## Search over biaxial strain in the (100) plane for the mean nearest-neighbour distance of CeGa6Pd (P4/mmm)

Search over biaxial strain in the (100) plane for CeGa6Pd (P4/mmm). Target mean nearest-neighbour distance: 2.625 Å ± 0.003 Å. Method SevenNet-0, program SevenNet 0.13.0. The grid of settings is fixed at -3, -2, -1 and 0 %, so every run has to use one of these.

At −2 % the result is 2.604 Å. Current result: too low. Because stretching a crystal usually moves its atoms apart, 0 % is the setting to try next. The run gives 2.637 Å. A straight line through the last two runs reaches the target near −0.7 %. Nearest available setting −1 % gives 2.624 Å. The target is met within tolerance after three runs. No further runs.